Finding a crystal with a given refractive index among crystals of space group P3m1 that contain sulfur

Among 11 crystals of space group P3m1 that contain sulfur, which one has a refractive index of 2.26, within 0.02? To answer this, we calculate the refractive index with PBE in VASP, one candidate after another.

The table below gives the minimum direct gap of each candidate, taken from earlier calculations.

| candidate | minimum direct gap (eV) |
|---|---|
| Ca2Zn2SeS3 | 1.57 |
| Mg3TeSeS | 1.45 |
| LaLuSO2 | 2.77 |
| Zn2Be2SeS3 | 2.06 |
| LiYSO | 2.62 |
| Zn2CdS3 | 1.39 |
| Mg2Zn2SeS3 | 1.76 |
| CaZnCdS3 | 1.54 |
| Mg3Zn2CdS6 | 1.91 |
| ScCuS2 | 1.51 |
| ZnPbS2 | 1.70 |

Earlier results for crystals of space group P3m1 that contain sulfur show a pattern. Those with a larger minimum direct gap mostly have a lower refractive index. This guides the choice of candidates.

First, CaZnCdS3 is calculated. Its refractive index is 2.29.

The value is too high. A larger minimum direct gap is called for, so Ca2Zn2SeS3 comes next (1.57 eV). The result is 2.25.

The result matches the target of 2.26. This crystal is the one sought.